Among 13 crystals of space group Fddd, is there one whose formation energy comes to -2.37 eV/atom, within 0.08 eV/atom? The formation energy of each candidate is worked out in turn, using PBE+U in VASP. For each candidate, the volume per atom has already been calculated. Those values are as follows.

```
candidate   volume per atom (Å³)
NaFePtO3                    11.8
CdCo2As2O8                  13.4
Cr2Ag4O5                    13.8
Cs3Mn2O4                    20.7
MgMn2O4                     11.3
NaMnTlO3                    12.9
K3Mn2BiO6                   15.0
EuRu2C2                     14.1
Eu2MgSi2B                   22.1
BaGdAuSi3                   23.2
Cr2W2O9                     13.7
Na3Mn2BiO6                  12.6
GdPd2C2                     14.6
```

Looking at earlier results for crystals of space group Fddd, a larger volume per atom generally comes with a higher formation energy. This trend, limited to crystals of space group Fddd, shapes the search. The first candidate is Cs3Mn2O4, with a formation energy of -1.62 eV/atom. That is too high, so the next candidate should have a smaller volume per atom: K3Mn2BiO6, with 15.0 Å³. It gives -1.72 eV/atom. Too high, so we turn to a smaller volume per atom, choosing NaFePtO3 (11.8 Å³), which gives -1.10 eV/atom. The result for NaFePtO3 is further from the target than before, against the rule of thumb, which means the volume per atom does not tell the whole story. The search goes on regardless. To bring the value down, the next choice has a smaller volume per atom: MgMn2O4, at 11.3 Å³, giving -2.35 eV/atom. This crystal is the one the search set out to find.